Calculations with PBEsol in VASP, made for one candidate at a time, are to find which of 13 crystals of space group P4/mmm has a Young's modulus of 86.10 GPa, within 9.00 GPa. Previous calculations provide the mean nearest-neighbour distance for all candidates.

```
candidate  mean nearest-neighbour distance (Å)
ScPbS2                                   2.784
SrPdO2                                   2.172
Ta2Cu                                    2.572
RuOsSi2                                  2.534
Y2CdHg                                   3.183
CaCuO2                                   2.054
CaMgSe2                                  2.843
Ti3AlRu2                                 2.639
KLaZr2O6                                 2.217
K2HBr                                    3.146
NiRuGe2                                  2.553
SrPbO2                                   2.567
TaMo3                                    2.731
```

Among crystals of space group P4/mmm, a larger mean nearest-neighbour distance has mostly gone together with a lower Young's modulus in earlier results, and the choice of candidates follows this trend. The first candidate is CaCuO2, whose Young's modulus comes out as 179.52 GPa. The result is too high. The next candidate therefore has a larger mean nearest-neighbour distance: RuOsSi2, at 2.534 Å, which gives 337.82 GPa. The result for RuOsSi2 moved away from the target, against the rule of thumb, so the mean nearest-neighbour distance is not all that counts. The search goes on. Since the value is too high, Y2CdHg is chosen next for its larger mean nearest-neighbour distance of 3.183 Å. It yields 73.79 GPa. A straight line through the last two results puts the target at a mean nearest-neighbour distance of about 3.153 Å. Among the crystals left, K2HBr comes nearest, with 3.146 Å, and it gives 22.13 GPa. The value for K2HBr departs from the target, which the rule of thumb did not predict. The mean nearest-neighbour distance is thus not all that counts, and the search proceeds. Since the value is too low, CaMgSe2 is chosen next for its smaller mean nearest-neighbour distance of 2.843 Å. It yields 91.67 GPa. The value matches 86.10 GPa within the tolerance, so this is the crystal sought.